**Matching a wanted density within crystals of two elements**

Among 14 crystals of two elements, I looked for one with a density of 6.27 g/cm³, within 0.40 g/cm³. I calculated the density with PBEsol+SOC in VASP, one candidate at a time. I already had the mean atomic mass of each candidate. The list follows.

| candidate | structure | mean atomic mass (u) |
|---|---|---|
| MnO | rock salt | 35.47 |
| CdSe | zinc blende | 95.69 |
| AlAs | zinc blende | 50.95 |
| GaN | zinc blende | 41.87 |
| CdS | zinc blende | 72.23 |
| WC | rock salt | 97.93 |
| ZrS2 | P-6m2 | 51.78 |
| TiOs | CsCl type | 119.05 |
| AgI | wurtzite | 117.39 |
| SnS2 | CdI2 type | 60.94 |
| KI | rock salt | 83.00 |
| SnTe | rock salt | 123.16 |
| SrO | rock salt | 51.81 |
| CdTe | zinc blende | 120.00 |

In my earlier results for crystals of two elements, those with a higher mean atomic mass mostly also have a higher density. I used this to guide the choice, but only within crystals of two elements.

First I calculated ZrS2 and got 4.76 g/cm³.

The result was below the target, so the next run was SnS2, with its higher mean atomic mass of 60.94 u. It gave 4.33 g/cm³.

SnS2 did not follow the rule of thumb: its result moved away from the target. So the mean atomic mass is only part of the picture, and the search continued. To bring the value up, I turned to a crystal with a higher mean atomic mass. That was KI, at 83.00 u, which gave 3.21 g/cm³.

The result for KI moved away from the target, against the rule of thumb, so the mean atomic mass is not all that counts here. I carried on with the search regardless. Since the result was too low, the next candidate needed a higher mean atomic mass. I chose AgI, with 117.39 u, and got 5.81 g/cm³.

To bring the value up, I turned to a crystal with a higher mean atomic mass. That was CdTe, at 120.00 u, which gave 5.82 g/cm³.

Too low. I picked SnTe next, with a higher mean atomic mass of 123.16 u, and obtained 6.58 g/cm³.

With this result within the tolerance, the search is over after six runs, and this is the crystal I was after.